VASP 6.6.1 calculations with r2SCAN guide the search. The target is a lattice parameter b of 4.370 Å for HfTi2NbSi4 (Pmmm), within 0.009 Å. We vary the pressure. Our data set gives results at 0, 2.5, 5, 7.5 and 10 GPa only.

The first run, at 0 GPa, gives 4.514 Å. Here pressure usually shortens the lattice parameters. Our result is too high, so 2.5 GPa is the sensible next step. It yields 4.454 Å. The linear estimate from the last two runs is about 6.0 GPa. The nearest setting we can use is 5 GPa. The result is 4.407 Å. The last two runs give a linear estimate of about 7.0 GPa. We choose 7.5 GPa, the closest setting, and find 4.366 Å. This meets the target of 4.370 Å. The search ends.